The aim is to find the pressure at which the volume per atom of MoC (WC type) equals 10.367 Å³ to within 0.020 Å³. I use RPBE calculations carried out with SIESTA 5.4.2. For this question I was limited to 0, 3, 6, 9 and 12 GPa.

A first calculation at 0 GPa results in 10.512 Å³. At this point my result was too high. It is known that pressure lowers the volume per atom, so the next setting I chose was 6 GPa, and it yielded 10.331 Å³. I take 3 GPa next, between 0 GPa and 6 GPa, whose results lie on either side of the target. It gives 10.417 Å³. No setting met the target. The target of 10.367 Å³ lies between the results for 3 GPa and 6 GPa, which are neighbouring settings, but neither result is within the tolerance. The closest is 6 GPa, with 10.331 Å³. A linear interpolation between the two suggests the target would be reached at about 4.7 GPa.